At which shear strain between [001] and [010] does the mean nearest-neighbour distance of Ta2O5 (C2/c) reach 1.897 Å, within 0.001 Å? We answer this with PET-OMat-S+D3(BJ) calculations in UPET. Runs can be performed at 0, +2.25, +4.5 and +6.75 %, but not at any intermediate setting.

A first run at 0 % gives 1.908 Å. A value that is too high at an end setting leaves only one direction open. Moving that way, we try +4.5 % next and find 1.902 Å. By a linear estimate the target lies near +8.2 %. The nearest setting we can use is +6.75 %, which gives 1.897 Å. This matches the target of 1.897 Å within the tolerance, so the search ends.